Among 9 films that contain nickel, one with a maximum atomic spin moment of 0.98 μB, within 0.10 μB, is sought. The maximum atomic spin moment is calculated for one candidate at a time at the PBEsol level with SIESTA. Structural relaxation was performed separately, using PBE, before the properties were computed.

Values of the density of states near the Fermi level from earlier calculations are given below for all candidates.

| candidate | crystal structure | film | DOS within 0.2 eV of the Fermi level (states/eV per atom) |
|---|---|---|---|
| NiPd(11-20) | R-3m | 6.7 Å | 1.712 |
| MnNiSb(110) | half-Heusler | 8.3 Å | 0.338 |
| Ni3Pt(111) | – | 8 Å, Pt at the surface | 1.722 |
| Mn4Al6Co5Ni5(110) | – | 10 Å, Mn at the surface | 0.669 |
| Fe3Co2Ni(110) | P4/mmm | 6.1 Å | 0.751 |
| CoNi3B2(110) | Fmm2 | 5.4 Å | 1.000 |
| NiPt2Mo(100) | – | 9 Å, Ni at the surface | 1.183 |
| Co2Ni2PdPt(001) | – | 13 Å, Pd at the surface | 1.307 |
| FeNi3Pt2(110) | – | 12 Å, Fe at the surface | 1.309 |

For films that contain nickel, it is known from earlier results that the maximum atomic spin moment is mostly smaller where the density of states near the Fermi level is higher. This relation is applied when candidates are chosen.

The search begins with MnNiSb(110), for which a maximum atomic spin moment of 4.10 μB is calculated.

A higher density of states near the Fermi level is sought next because the value is too high, and FeNi3Pt2(110), with a density of states near the Fermi level of 1.309 states/eV per atom, gives 3.17 μB.

The value exceeds the target, so a candidate with a higher density of states near the Fermi level is chosen. For Ni3Pt(111) (1.722 states/eV per atom), 0.79 μB is obtained.

The target is estimated at a density of states near the Fermi level of about 1.689 states/eV per atom by a straight line through the last two points, and NiPd(11-20), with 1.712 states/eV per atom, is the closest remaining choice. It gives 0.92 μB.

The target of 0.98 μB is met by NiPd(11-20), for which 0.92 μB is obtained after four runs.